The density of 16 crystals that contain oxygen is not yet known. One with 9.0 g/cm³, within 0.3 g/cm³, is wanted. They are calculated one at a time with PBE in VASP 6.6.1.

The mean atomic mass of each candidate is already known:

```
candidate,structure,mean atomic mass (u)
Zn2SbO4,I4/mmm,45
Hf2Pd2Se2Br2O3,P6/mmm,85
Bi2TeO3,P6/mmm,99
Hf2Pd2Se2Br2O3,P6mm,85
Al3O2,P-3m1,23
IrO,CsCl type,104
LiNbO3,R-3m,30
TiO,C2/m,32
Cd3O4,R-3m,57
Sn2TeO3,P-62m,69
Pb2O,P6/mmm,143
Sr3Al2O,R-3m,55
Al5TeO4,P-3m1,33
MgO,I4/mmm,20
PbO,Pnma,112
Mg3CdSe2O2,P3m1,47
```

The candidates are crystals that contain oxygen. In earlier results for such crystals, a higher mean atomic mass mostly went with a higher density. This rule guides the search.

First comes Cd3O4, with a density of 7.0 g/cm³. This is below the target. A candidate with a higher mean atomic mass is needed, and Hf2Pd2Se2Br2O3 (P6/mmm) (85 u) is chosen. It gives 4.4 g/cm³. The result for Hf2Pd2Se2Br2O3 (P6/mmm) moved away from the target, against the rule of thumb. So the mean atomic mass is not all that counts. The search goes on. To raise the value, the next candidate has a higher mean atomic mass. This is Pb2O at 143 u, giving 10.1 g/cm³. That is too high. The next candidate has a lower mean atomic mass. It is PbO, at 112 u, and it gives 8.8 g/cm³. This crystal matches the target. The search ends after four runs.